## Share of C replaced by Si as a handle on the volume per atom of C (P6_3/mmc)

For C (P6_3/mmc), we want the share of C replaced by Si that gives a volume per atom of 17.9 Å³ within 0.7 Å³. Calculations with PBE in GPAW settle this. Keep in mind that runs can be done only at 0, 37.5, 62.5, 87.5 and 100 %.

We start at 37.5 % and obtain 9.5 Å³. We are below the target and cannot yet tell which way to move, so we run at 62.5 %. The result is 12.4 Å³. That moved toward the target but not far enough. The next run, at 100 %, gives 20.5 Å³. A linear estimate from the last two runs puts the target near 88 %. We run at 87.5 %, the closest setting available, and get 18.0 Å³. The result lies within the tolerance, and the search is done after four runs.